### Finding the biaxial strain in the (10-10) plane that gives GaIn3O6 (R3) a target in-plane stress

The task is to find the biaxial strain in the (10-10) plane at which GaIn3O6 (R3) has an in-plane stress of -2.3 GPa, to within 0.4 GPa. The calculations use PBEsol in VASP. We can only run the calculation at the following settings: -1.6, -0.8, +0.8 and +1.6 %.

The starting run at +1.6 % comes out at 4.0 GPa.

The value so far is too high. Since more stretching needs more tensile stress, the next run uses -0.8 %, which gives -2.1 GPa.

That is within the tolerance, and the search ends here.